At which biaxial strain in the (11-20) plane does the volume per atom of GaFeO3 (R32) come to 10.16 Å³, within 0.03 Å³? I answered this with CHGNet 0.3.0 calculations in the chgnet package. The available settings are -2.4, -1.2, 0, +1.2 and +2.4 %. No runs are possible between or beyond these values.

The search began at 0 %, with a result of 10.33 Å³.

The value so far is too high. Since stretching a crystal usually gives it more volume, I moved to -1.2 %, which gave 10.18 Å³. Since this lies within the tolerance, no further runs were needed. The search took two runs in total.